To identify which of 16 crystals of two elements reaches a density of states near the Fermi level of 0.929 states/eV per atom within 0.050 states/eV per atom, the density of states near the Fermi level is calculated candidate by candidate with BLYP as implemented in VASP. The mean atomic mass is already known for each candidate and is listed in the following table.

```
candidate          mean atomic mass (u)
LuB6 (Pm-3m)                      34.26
YB2 (P6/mmm)                      36.84
Ta2Ru (I4/mmm)                   154.32
YSe (zinc blende)                 83.94
Mg2B3 (C2/m)                      16.21
TaB2 (P6/mmm)                     67.52
Al4Ni (R-3m)                      33.32
VMo7 (P4/mmm)                     90.32
VRh (CsCl type)                   76.93
V3Si (Pm-3n)                      45.23
SiC (Pmma)                        20.05
MnB2 (P6/mmm)                     25.52
YSe (rock salt)                   83.94
Al4Cu (R-3m)                      34.29
Al3Ni (I4/mmm)                    34.91
V3Co (Pm-3n)                      52.94
```

Earlier results for crystals of two elements show that those with a higher mean atomic mass mostly have a higher density of states near the Fermi level. This trend was used to guide the choice of candidates.

For Mg2B3, the first crystal calculated, the density of states near the Fermi level comes out as 0.395 states/eV per atom. The result lies below the target. Accordingly, V3Co, whose mean atomic mass of 52.94 u is higher, is calculated next and gives 0.899 states/eV per atom. This crystal is therefore the one that was sought, and the search was concluded after two runs.